A crystal with the target density among crystals of four elements

I looked for a crystal among 11 crystals of four elements with a density of 8.80 g/cm³, within 0.30 g/cm³, calculating the density for one candidate at a time with PBE in VASP. The table below gives the known mean atomic mass for every candidate.

| candidate | structure | mean atomic mass (u) |
|---|---|---|
| Zr2SiGeO8 | Pmmm | 34.3 |
| Sc2Al3BN6 | Cm | 22.1 |
| MgZrAl2O6 | R32 | 26.5 |
| MnGaCuPt | F-43m | 95.8 |
| BaSn2PbO6 | Pmm2 | 67.8 |
| KLiTiN2 | P-4m2 | 24.4 |
| ScPb2BiO6 | P4/mmm | 76.4 |
| ScInCu2O4 | P-31m | 43.9 |
| ZrHfMoN3 | P3m1 | 67.9 |
| Sr2PtSeO6 | I4/m | 54.5 |
| VCo4Mo3Si4 | P-43m | 57.2 |

I picked the next candidate using a trend seen in earlier results for crystals of four elements, where those with a higher mean atomic mass mostly also have a higher density. For the first candidate, Zr2SiGeO8, the calculation gives 5.17 g/cm³. To raise the result, I turned to BaSn2PbO6, which has a higher mean atomic mass of 67.8 u. Its result is 7.75 g/cm³. A linear estimate from the last two points gives a mean atomic mass of about 81.4 u, so I chose ScPb2BiO6, whose mean atomic mass of 76.4 u is the nearest among the remaining candidates. This gives 8.60 g/cm³. The search therefore ends here, with this crystal as the one sought.